**Finding the pressure that gives Rb6BiAs (P4/mmm) the wanted lattice parameter a**

This part looks for the pressure that gives Rb6BiAs (P4/mmm) a lattice parameter a of 5.6731 Å, within 0.0300 Å. All runs use PET-OMat-S in UPET. The settings we can compute are limited to 0, 1.5, 3, 4.5 and 6 GPa.

At 0 GPa, the first run gives 6.2130 Å.

So far the result is too high. We know that pressure usually shortens the lattice parameters, and that points the search toward 1.5 GPa. The run with 1.5 GPa gave 6.0330 Å.

Following a straight line through the last two runs, the target falls at about 4.5 GPa. So the next run is at 4.5 GPa, the nearest available setting, giving 5.7653 Å.

Drawing a straight line through the last two results puts the target at about 5.5 GPa. We run at 6 GPa, the closest setting available, and get 5.6721 Å.

That is within the tolerance, so the search stops here.